Finding the crystal among point defects in crystals that contain zinc with the wanted defect formation energy

We have 11 point defects in crystals that contain zinc and want one whose defect formation energy is 2.90 eV, give or take 0.30 eV. The defect formation energy is calculated with PBE in VASP 6.6.1, one candidate at a time.

Here is the outward shift of the neighbours of every candidate, as found in earlier calculations.

```
candidate   crystal structure                                                                        defect  mean outward shift of neighbours (Å)
TiZn2O4                P4_122                                                  Ti vacancy, cell of 27 atoms                                 0.275
Zn4CdO5                    Cm                                     O vacancy (site 4 of 5), cell of 29 atoms                                -0.155
MgZnCdO3                 P3m1                                           Cd-on-Mg antisite, cell of 24 atoms                                 0.118
Mg2ZnS3                  Immm                                                  Mg vacancy, cell of 29 atoms                                 0.106
MgZn3O4                  Amm2                                                  Mg vacancy, cell of 31 atoms                                 0.261
MgZnSi2N4                  Pc                                    Si vacancy (site 2 of 2), cell of 31 atoms                                 0.238
MgZnGa4O8               F-43m                                           Zn-on-Ga antisite, cell of 28 atoms                                 0.056
Mg2ZnO3                  C2/m                                                  Zn vacancy, cell of 35 atoms                                 0.114
MgZn2Cd3S6               P3m1                                     S vacancy (site 1 of 6), cell of 35 atoms                                 0.030
ZnAl4Pd                  I222  Pd-on-Zn antisite, −1.2% biaxial strain in the (100) plane, cell of 24 atoms                                -0.030
Zn3Cd2SeS4                R3m                                    Cd vacancy (site 2 of 2), cell of 29 atoms                                -0.174
```

For point defects in crystals that contain zinc, past results suggest that a higher defect formation energy usually comes with a larger outward shift of the neighbours. We pick candidates with that in mind. First up is the Mg vacancy in Mg2ZnS3, with a defect formation energy of 4.75 eV. The result is above the target, so the next pick has a smaller outward shift of the neighbours. That is the S vacancy in MgZn2Cd3S6, with 0.030 Å, and it gives 2.93 eV. With that, we have found the crystal we wanted, and no further candidates need checking.